With PBE in GPAW, the electron affinity of 10 films that contain tellurium is calculated in turn to find one within 0.03 eV of 3.36 eV. Known values of band gap from earlier calculations:

| candidate | crystal structure | film | band gap (eV) |
|---|---|---|---|
| CdPbTeSe(11-20) | R3m | 6.5 Å | 1.62 |
| ScCuTe2(11-20) | P3m1 | 4.2 Å | 1.09 |
| Ga2SiTe(11-20) | P3m1 | 8.3 Å | 0.92 |
| GaCuTeSe(010) | Cc | 12.5 Å | 0.78 |
| PbTe(001) | rock salt | 19.7 Å | 1.03 |
| InAuTe2(11-20) | R3m | 4.6 Å | 1.51 |
| CdHgTeSe(11-20) | R3m | 4.6 Å | 1.57 |
| AlCuTe2(110) | I-42d | 10.8 Å | 0.96 |
| SnPbTeSe(11-20) | R3m | 8.9 Å | 0.82 |
| K2SiPbTe4(010) | C2/m | 4.2 Å | 1.68 |

Earlier results for films that contain tellurium show that those with a larger band gap mostly have lower values of electron affinity. This guides the choice.

Calculated first, Ga2SiTe(11-20) gives 3.98 eV.

This is above the target. A candidate with a larger band gap should help, and CdPbTeSe(11-20) has one, at 1.62 eV. Its result is 3.35 eV.

This crystal is the one looked for, found after two runs.